### Screening crystals that contain oxygen for a given maximum atomic spin moment

Which of 13 crystals that contain oxygen has a maximum atomic spin moment of 4.10 μB, within 0.20 μB? We calculate the maximum atomic spin moment one candidate at a time with r2SCAN in GPAW 26.7.0. All crystals entered the calculations in structures previously relaxed with PBEsol. The table lists the density of states near the Fermi level for each candidate, taken from earlier calculations.

| candidate | structure | DOS within 0.2 eV of the Fermi level (states/eV per atom) |
|---|---|---|
| GaCuO2 | P-6m2 | 0.57 |
| MnO | rock salt | 0.24 |
| Ba2SrRuO6 | R-3 | 0.53 |
| SrFeO3 | cubic perovskite | 0.17 |
| SrFeO2 | P4/mmm | 0.30 |
| CrO2 | P4_2/mnm | 0.17 |
| Ba2TaRuO6 | Fm-3m | 0.32 |
| NbFeSn2O6 | P4/mmm | 0.11 |
| CoO | rock salt | 1.69 |
| FeRuBi2O6 | R3 | 0.36 |
| LaFeO3 | R-3c | 0.33 |
| CdCu2SnO4 | P-3m1 | 0.55 |
| BaYFeCuO5 | P4mm | 0.12 |

Among crystals that contain oxygen, a higher density of states near the Fermi level has mostly gone with a smaller maximum atomic spin moment in earlier results, and the search uses this as a guide.

The calculation for Ba2TaRuO6, the first candidate, yields a maximum atomic spin moment of 0.78 μB. The result falls short of the target. We move to a lower density of states near the Fermi level and take NbFeSn2O6 (0.11 states/eV per atom), which yields 3.98 μB. That meets the target of 4.10 μB within the tolerance. The search ends here, after two runs.